We search 14 crystals that contain cadmium for an effective electron mass of 0.377 mₑ. The tolerance is 0.010 mₑ. Candidates are calculated one after the other with PBE in Quantum ESPRESSO. The minimum direct gap of the candidates, from earlier calculations, is listed below.

```
candidate    structure  minimum direct gap (eV)
Ca8ZnCdO10        R-3m                     2.58
CdF2            rutile                     2.85
Mg3Zn2CdTe6       P3m1                     1.06
Zn3Cd2Se2S3        R3m                     0.67
K3Cd2Cl7        I4/mmm                     2.83
Zn2Cd2Te3Se        R3m                     0.44
MgZnCd2Se4         I-4                     1.10
Zn3CdO4             Cm                     0.33
AlGaCd3SnO8         Cm                     0.69
Cd2SO4            P2/c                     2.45
Be2Cd2Te3Se        R3m                     0.81
MgZn2CdTe4        P3m1                     0.99
CdPbTe2           P3m1                     1.26
Zn2Cd2SeS3        P3m1                     1.07
```

The choice follows a trend from earlier results for crystals that contain cadmium: where the minimum direct gap is larger, the effective electron mass is mostly larger. A first calculation, for Zn2Cd2Te3Se, gives 0.059 mₑ. Below the target, the search moves to a larger minimum direct gap and takes CdPbTe2 (1.26 eV). This gives 0.327 mₑ. Since the value is too low, we try Cd2SO4. Its minimum direct gap of 2.45 eV is larger. The result is 0.370 mₑ. This crystal is the one sought, and the search stops.